## Tuning the volume per atom of SiC (zinc blende) by biaxial strain in the (001) plane

Which biaxial strain in the (001) plane gives SiC (zinc blende) a volume per atom of 10.56 Å³, within 0.03 Å³? Runs with Tersoff in LAMMPS settle it. Runs are possible only at the following settings: 0, +1.5, +3 and +4.5 %.

First run: +4.5 %, result 10.93 Å³. The value so far is too high. Since stretching a crystal usually gives it more volume, the next setting is +3 %. It gives 10.74 Å³. The last two results, joined by a straight line, hit the target at about +1.6 %. A run at +1.5 %, the nearest setting, gives 10.55 Å³. That result is close enough to 10.56 Å³. The search stops after three runs.

Below are the runs in sequence, as described above.

```
strain (%)  volume per atom (Å³)
4.5                        10.93
3                          10.74
1.5                        10.55
```